Determination of the biaxial strain in the (001) plane at which ScPO4 (I4_1/amd) reaches a target volume per atom

The question is at which biaxial strain in the (001) plane the volume per atom of ScPO4 (I4_1/amd) equals 11.13 Å³, to within 0.02 Å³. It is answered by PBE calculations carried out in CP2K. Runs are available only at the following settings: -1, 0, +1 and +2 %.

Starting at 0 %, the result is 10.82 Å³.
Because stretching a crystal usually gives it more volume, and the value obtained so far is too low, the search moves to +1 %. This run gives 10.97 Å³.
A straight line through the last two runs reaches the target at about +2.1 %. The nearest available setting is +2 %, which gives 11.13 Å³.
This is within the tolerance, and the search ends.